# A wanted volume per atom for AlAgSiTe4 (I-4) by adjusting the share of Te replaced by Se

At which share of Te replaced by Se does the volume per atom of AlAgSiTe4 (I-4) reach 26.69 Å³, within 0.30 Å³? Runs with PBEsol in VASP 6.6.1 answer this. The available settings are 0, 25, 50, 75 and 100 %. No other setting can be run.

The search begins at 0 %, with a result of 29.59 Å³. The opening run, at the extreme setting, gave a value above the target. That leaves settings on a single side, and 25 % came next, with a result of 28.20 Å³. By a straight line through the last two runs, the target lies at about 52 %. Taking the nearest setting, 50 %, the result is 26.79 Å³. This is within the tolerance. The search is complete after three runs.